### Screening crystals with the zinc-blende structure by minimum direct gap

Which of 11 crystals with the zinc-blende structure has a minimum direct gap of 2.84 eV, within 0.10 eV? I calculate the minimum direct gap with mBJ in VASP, one candidate at a time. The crystal structures used here had already been relaxed with PBEsol.

The following list shows the mean atomic mass of all candidates, which is available before the search begins.

```
candidate  mean atomic mass (u)
CdS                          72
AlAs                         51
GaN                          42
BN                           12
ZnS                          49
AlSb                         74
ZnO                          41
SiGe                         50
AlN                          20
ZnTe                         96
AlP                          29
```

Earlier results on crystals with the zinc-blende structure link a higher mean atomic mass to a smaller minimum direct gap in most cases, and I rely on that when picking candidates.

For AlP, the first crystal I calculate, the result is 4.23 eV.

Too high, so the next candidate should have a higher mean atomic mass. I pick GaN, with 42 u, which gives 2.91 eV.

This crystal meets the requirement, so no further candidates need to be checked.